I looked for a crystal among 16 crystals that contain zirconium whose mean nearest-neighbour distance is 1.81 Å to within 0.03 Å, computing one at a time with PBEsol in VASP.

The table gives the mean atomic mass, known beforehand for all candidates.

| candidate | structure | mean atomic mass (u) |
|---|---|---|
| ZrHfTi2O8 | I-4m2 | 41.1 |
| Zr2HfNbO8 | I-4 | 48.5 |
| Zr2SiN4 | spinel | 38.1 |
| Zr2HfCN2 | I4mm | 66.8 |
| Zr2HfSi3N8 | P1 | 39.8 |
| ZrHfSn2O8 | Pmm2 | 52.9 |
| ZrHf2SnO8 | I-42m | 57.9 |
| Zr2SiGeS2 | P-4m2 | 57.9 |
| MgZrAlRu | F-43m | 60.9 |
| ScZr3N | Cmcm | 66.5 |
| ZrCuSi2 | P4/nmm | 52.7 |
| ZrIn3CN3 | Pm-3m | 61.2 |
| ZrHfN2 | P3m1 | 74.4 |
| Zr3Si3N8 | P31c | 33.6 |
| Zr3HfNb2C3N3 | Pm | 59.7 |
| MgZrN2 | R-3m | 35.9 |

The choice uses a trend from earlier results for crystals that contain zirconium: where the mean atomic mass is higher, the mean nearest-neighbour distance is mostly larger too. First up: ZrHfN2, giving 2.26 Å. Above the target. A lower mean atomic mass is tried with Zr2SiGeS2 (57.9 u), which gives 2.61 Å. Zr2SiGeS2 breaks the rule of thumb and moves away from the target. The mean atomic mass isn't everything. Since the value is too high, the next candidate is Zr3Si3N8, whose mean atomic mass is lower (33.6 u). Result: 1.82 Å. This crystal fits, so the search stops.